Matching a required density within a set of crystals of two elements

Our goal is a crystal with a density of 10.250 g/cm³, allowing 0.300 g/cm³ either way. There are 12 crystals of two elements to choose from, and each calculation, done with PBEsol in VASP, covers one of them. Each candidate's mean atomic mass is known in advance and listed here.

```
candidate           mean atomic mass (u)
Cu3Pd (I4/mmm)                        74
GaSi (zinc blende)                    49
NiSi (zinc blende)                    43
Si3Ge5 (Pmm2)                         56
Cs2Te (Fdd2)                         131
NiW4 (Fmmm)                          159
Al3Rh (R-3m)                          46
Si7Ge (C2/m)                          34
WAs2 (I4/mmm)                        111
NbRu3 (P6_3/mmc)                      99
LaNi2 (P6/mmm)                        85
Li2Pt (P6/mmm)                        70
```

Among crystals of two elements, a higher mean atomic mass has mostly gone with a higher density in earlier results, which tells us where to look.

The first candidate is Li2Pt. Its density comes out as 8.818 g/cm³.

Being below the target, the result points to a higher mean atomic mass. For Cu3Pd (mean atomic mass 74 u), the calculation gave 10.084 g/cm³.

The result is close enough, so the search can stop here with this crystal.